The task is to find the strain along [001] under uniaxial stress at which Cs2InAgF6 (Fm-3m) has a density of 5.486 g/cm³. A deviation of 0.004 g/cm³ is allowed. Each run uses PBEsol in GPAW. Only a fixed set of settings is available. These are -3, -1.5, 0, +1.5 and +3 %.

The first run is at +3 %. It gives 5.408 g/cm³.

The result so far is too low. We know that stretching a crystal usually lowers its density. So the next run uses 0 %. It gives 5.467 g/cm³.

A linear estimate from the last two runs points to about -1.0 %. We take the nearest setting, -1.5 %. The result is 5.487 g/cm³.

The search ends here. At -1.5 % the value is 5.487 g/cm³, which meets the target of 5.486 g/cm³. It took three runs.

All runs just described are gathered in the table below. Read it from top to bottom to follow the order of the work.

| strain (%) | density (g/cm³) |
|---|---|
| 3 | 5.408 |
| 0 | 5.467 |
| -1.5 | 5.487 |